The target is a band gap of 0.49 eV for ZrSn2S6 (C2/m), with a tolerance of 0.01 eV. The setting varied is biaxial strain in the (001) plane, and each point is calculated with LDA in FLEUR. The crystal structures had been relaxed with r2SCAN+D3(BJ) before these calculations. Calculations are available only at -2.25, -1.5, -0.75 and 0 %.

The first run, at -1.5 %, gives 0.63 eV.
The value is too high, but a single point gives no direction. At 0 % the result is 0.48 eV.
This is within the tolerance, so the search ends after two runs.